# Finding a chosen elastic constant C11 among crystals of four elements

This entry searches 13 crystals of four elements for one with an elastic constant C11 of 122.4 GPa, within 10.0 GPa. Each candidate is calculated in turn with PBEsol in CP2K.

For each candidate, the formation energy is known from earlier calculations:

| candidate | structure | formation energy (eV/atom) |
|---|---|---|
| AlInBiP | R3m | -0.068 |
| KLaHf2O6 | P4/mmm | -3.419 |
| Al2GaInO6 | P-3m1 | -2.335 |
| ScGaAsP | R3m | -0.577 |
| Ba2HfSe2S2 | I4/mmm | -1.970 |
| Al2GaInS6 | P-3m1 | -0.768 |
| LuTaPb2O6 | R3 | -2.349 |
| Ba2ZrNbO6 | Fm-3m | -3.158 |
| LiCdAuSn | F-43m | -0.252 |
| GaBAsP | R3m | -0.112 |
| GeSnTeSe | P4/mmm | -0.205 |
| CsMo2BiO8 | P-3m1 | -1.899 |
| Li2SnPbTe4 | I-4 | -0.383 |

Earlier results for crystals of four elements show that those with a higher formation energy mostly have a lower elastic constant C11, which helps guide the choice. The first candidate is AlInBiP, and its elastic constant C11 comes out as 88.7 GPa. The value falls short, so the search turns to Li2SnPbTe4, whose formation energy is lower at -0.383 eV/atom. Its result is 22.7 GPa. This does not follow the rule of thumb: Li2SnPbTe4 moves away from the target. Other factors besides the formation energy play a part, so more candidates are tried. To bring the value up, a crystal with a lower formation energy is needed. CsMo2BiO8, with a formation energy of -1.899 eV/atom, gives 46.0 GPa. That is too low, so the next candidate has a lower formation energy: LuTaPb2O6, with -2.349 eV/atom. It gives 198.0 GPa. The last two results, joined by a straight line, suggest a formation energy of about -2.125 eV/atom. Next is therefore Ba2HfSe2S2, at -1.970 eV/atom, the nearest remaining candidate, giving 127.6 GPa. That is close enough to 122.4 GPa, which makes this the crystal the search was after.